# InAgS2 (Ama2): setting the mean nearest-neighbour distance by share of Ag replaced by Cu

This brief seeks the share of Ag replaced by Cu that brings the mean nearest-neighbour distance of InAgS2 (Ama2) to 2.3297 Å within 0.0020 Å, using PBEsol in CP2K. Only the following settings can be calculated: 0, 25, 50, 75 and 100 %.

First run: 2.3365 Å at 75 %. Too high, but a single run cannot show which way to go. A second run at 50 % gives 2.3457 Å. A straight line through the last two runs reaches the target at about 93 %. The nearest available setting is 100 %, which gives 2.3311 Å. This is within the tolerance, so the search ends.